**Adjusting biaxial strain in the (100) plane to reach a given minimum direct gap in Si3GeO8 (C2/m)**

The biaxial strain in the (100) plane that brings the minimum direct gap of Si3GeO8 (C2/m) to 5.430 eV ± 0.020 eV is sought, using HSE06@PBE in GPAW. All structures had been relaxed with PBE before these calculations. The answer must come from runs at -0.5, 0, +0.5 and +1 %, since these are the only settings that can be computed.

At 0 %, the result is 5.541 eV. This is too high, and one run does not show which direction lowers it. A second run at +1 % gives 5.332 eV. A straight line through the last two runs reaches the target near +0.53 %. The nearest available setting, +0.5 %, gives 5.434 eV. This is close enough to 5.430 eV. The search is complete.